Calculations with LDA, performed in Quantum ESPRESSO, are used to find the thickness of a film with (110) faces that brings the electron affinity of PbSe (rock salt) to 3.92 eV within 0.03 eV. The structures used here were obtained from a previous relaxation with PBE. The settings accessible to the calculations are restricted to 4.4, 8.8, 13.2 and 17.6 Å.

The search is started at 17.6 Å, which yields 4.22 eV.

A value that was too high was obtained at the extreme setting used first, so that only one side of the range was left to be searched. The calculation with 8.8 Å gave 3.92 eV. The target value, 3.92 eV, is thus reached within the tolerance, and the search was stopped.